Using revPBE in FLEUR MaX-R8.1, I calculate the minimum direct gap of 9 crystals with the zinc-blende structure one by one until one comes to 1.48 eV, within 0.08 eV. I took crystal structures that had already been relaxed with PBEsol. The mean atomic mass is known for all candidates. The table below shows it.

| candidate | mean atomic mass (u) |
|---|---|
| SiGe | 50.4 |
| ZnSe | 72.2 |
| BP | 20.9 |
| GaP | 50.3 |
| MgS | 28.2 |
| GaAs | 72.3 |
| ZnTe | 96.5 |
| AlP | 29.0 |
| AlAs | 51.0 |

For crystals with the zinc-blende structure, a higher mean atomic mass has mostly gone with a smaller minimum direct gap in earlier results, and this guides my choice.

I start with GaP. The calculation gives 2.00 eV.

The result is above the target. I therefore choose ZnSe, with a higher mean atomic mass of 72.2 u, and get 1.47 eV.

So this crystal is the one I wanted, and I stop here.